# Determination of the biaxial strain in the (001) plane that yields a prescribed effective hole mass in CrWO6 (P2_1/m)

At which biaxial strain in the (001) plane does the effective hole mass of CrWO6 (P2_1/m) come to 1.78 mₑ, within 0.01 mₑ? This is determined below with rev-vdW-DF2 in VASP. The settings considered here are restricted to 0, +1, +2 and +3 %.

The search is begun at 0 %, where 1.72 mₑ is found. The first calculation used the setting at one end of the range and gave a value below the target. The search was accordingly restricted to the remaining side, where +2 % yielded 1.91 mₑ. From a straight line through the two most recent results, the target is expected at about +0.6 %. The run is made at +1 %, the nearest available setting, and gives 1.78 mₑ. With this value, the target of 1.78 mₑ is met within the tolerance, so the search was ended after three runs.